## Finding the pressure at which Si3Ge2Sn3C4 (P3m1) reaches a target lattice parameter c

The question is at which pressure the lattice parameter c of Si3Ge2Sn3C4 (P3m1) reaches 20.2505 Å, within 0.0200 Å. This can be answered with calculations using r2SCAN+rVV10 in the unnamed plane-wave code. Only the following settings can be run: 0, 1, 2, 3 and 4 GPa.

Starting at 0 GPa, the calculation gives 20.5289 Å. So far the result is too high, and because pressure usually shortens the lattice parameters, the search moves to 2 GPa. That run gives 20.3379 Å. A straight line through the last two runs reaches the target at about 2.9 GPa. The nearest available setting is 3 GPa, which gives 20.2585 Å. That falls within the tolerance around the target, which ends the search.